Pressure as a handle on the band gap of Ca3H2I4 (I4/mmm)

What we want is the pressure at which Ca3H2I4 (I4/mmm) has a band gap of 2.139 eV, give or take 0.040 eV. To find it, we run r2SCAN calculations in GPAW 26.7.0. The runs available to us cover 0, 1.5, 3 and 6 GPa, and nothing in between.

At 0 GPa, the first calculation comes out at 2.980 eV.

Look at where we started: an end of the range, and the value was already too high. Only one direction is left, so we go to 3 GPa, which gives 2.492 eV.

From a linear estimate based on the last two runs, the target should be near 5.2 GPa, so the next run is at 6 GPa, the nearest available, giving 2.140 eV.

So we are within the tolerance of the target and can stop here.